Goal: find, among 10 films with (111) faces, a crystal whose surface energy is 2.0 J/m² within 0.1 J/m². Calculations use r2SCAN in VASP, one candidate at a time.

Mean nearest-neighbour distances for each candidate, from earlier calculations:

```
candidate     crystal structure    film  mean nearest-neighbour distance (Å)
Cs2SnI6(111)              Fm-3m   6.7 Å                                3.130
Cu3Pt(111)           Cu3Au type   4.2 Å                                2.542
ThTl3(111)           Cu3Au type  11.0 Å                                3.286
Th3Na(111)           Cu3Au type  14.3 Å                                3.442
Ga2Au(111)         antifluorite  10.5 Å                                2.636
Ru2P(111)          antifluorite   9.5 Å                                2.369
Rh(111)                     fcc   8.8 Å                                2.661
TiAl3(111)           Cu3Au type   4.6 Å                                2.721
Ca2Si(111)         antifluorite   4.1 Å                                3.099
Ni3Ge(111)           Cu3Au type   6.1 Å                                2.465
```

Previous data on films with (111) faces link a larger mean nearest-neighbour distance to a lower surface energy in most cases, and that steers which candidate comes next.

The search starts with Ni3Ge(111), whose surface energy comes out at 1.8 J/m². Below target, so the next pick is Ru2P(111), whose mean nearest-neighbour distance, 2.369 Å, is smaller. Result: 1.9 J/m². This is the crystal we were looking for, so the search stops here.